# The mean nearest-neighbour distance of ScSb3Te4Se2 (single layer) as a function of strain along the line at right angles to a shortest lattice vector under uniaxial stress

Our task is to find the strain along the line at right angles to a shortest lattice vector under uniaxial stress that brings the mean nearest-neighbour distance of ScSb3Te4Se2 (single layer) to 2.8392 Å, within 0.0006 Å. Each trial is a calculation with PBE, run in VASP 6.6.1. Not every setting can be computed. The runs are limited to 0, +1.2, +2.4 and +4.8 %.

Our first run is at 0 %. It yields 2.8428 Å. The first setting tried was the outermost one available. The value it produced was too high. Only one direction is left open. The next run uses +1.2 % and returns 2.8415 Å. Following the straight line through the last two runs leads to about +3.3 %. So the next run is at +2.4 %, which yields 2.8391 Å. The result lies within the tolerance, so no further runs are needed.